Among 10 crystals that contain nickel, I searched for a mean nearest-neighbour distance of 2.1843 Å within 0.0300 Å, running r2SCAN in the unnamed code for one candidate at a time.

The mean atomic mass of each candidate is already known:

| candidate | structure | mean atomic mass (u) |
|---|---|---|
| Y2ZnNiO6 | R-3 | 40 |
| Ni3Sn | P6_3/mmc | 74 |
| NbNiMo2 | Heusler | 86 |
| NiCO3 | R-3c | 24 |
| Ni3S4 | Fd-3m | 43 |
| CoNiCu4Ag2 | Pm | 73 |
| Zn4Ni2PdPt | Pmmm | 85 |
| NiH | rock salt | 30 |
| In4NiAu | P4/mmm | 119 |
| NiB | Cmcm | 35 |

The choice is guided by earlier results for crystals that contain nickel, where a higher mean atomic mass mostly came with a larger mean nearest-neighbour distance.

First candidate: NbNiMo2, with a mean nearest-neighbour distance of 2.6885 Å.

The result is too high. Ni3S4, whose mean atomic mass is 43 u and so lower, gives 2.1975 Å.

This crystal meets the target within the tolerance. Total: two runs.